For BaSr2Ti3O9 (P4/mmm), we seek the biaxial strain in the (001) plane at which the mean nearest-neighbour distance equals 2.110 Å within 0.001 Å, using r2SCAN calculations in VASP. For reference, the available settings are -1.6, -0.8, 0, +0.8 and +1.6 %, and no others.

The search starts at +1.6 %, with a result of 2.133 Å. So far the result is too high, and stretching a crystal usually moves its atoms apart. The search therefore continues with 0 %, and the value becomes 2.124 Å. The last two points define a straight line that meets the target at about -2.49 %. At -1.6 %, the closest available setting, the value is 2.110 Å. With this, the target of 2.110 Å is reached within the tolerance, and no further runs are needed.